The goal: among 13 crystals of space group Amm2, find a shear modulus of 48.19 GPa. Within 2.00 GPa is fine. The shear modulus comes from MACE-MPA-0+D3(BJ), run in MACE 0.3.16, candidate by candidate.

The table below shows the formation energy for each candidate. We have these from earlier calculations.

```
candidate   formation energy (eV/atom)
Sc4ZrHfO10                       -3.73
Zn3CdO4                          -1.41
KScHf2O6                         -3.34
MgHfTiO5                         -3.35
ZnSn3O4                          -1.38
BaZr2PbO6                        -3.06
La2I3Cl3                         -2.27
In4AsP3                          -0.18
Sr2ZrSnO6                        -2.95
K2PtI3Br                         -1.20
HfTiPb2O6                        -2.65
KScZr2O6                         -3.20
Ba3Ti2SnO9                       -3.03
```

In crystals of space group Amm2, earlier results link the two the other way round. A higher formation energy mostly means a lower shear modulus. We let that steer the choice. We start with Zn3CdO4. Its shear modulus comes out at 23.81 GPa. Below target. Next is La2I3Cl3, whose formation energy is lower, at -2.27 eV/atom. We get 14.56 GPa. The rule of thumb didn't hold for La2I3Cl3. Its result is further from the target. The formation energy alone doesn't decide it. We carry on. As the result was below the target, the next candidate needed a lower formation energy. Sc4ZrHfO10, with -3.73 eV/atom, gave 65.77 GPa. Linear estimate: a formation energy of about -3.23 eV/atom. Closest remaining: KScZr2O6, at -3.20 eV/atom. Value: 48.97 GPa. Good. This is the crystal we wanted.